The question is which pressure brings the mean nearest-neighbour distance of ZrHfNb2Si4 (Pmmm) to 2.605 Å, within 0.001 Å. It is answered with PBEsol in VASP 6.6.1. The data set covers 0, 3, 6 and 9 GPa and no other settings.

We start at 0 GPa. This gives 2.625 Å. Because pressure usually brings the atoms closer together, a value that is too high calls for a move to 6 GPa. The run with 6 GPa gives 2.605 Å. This matches the target of 2.605 Å within the tolerance. The search stops after two runs.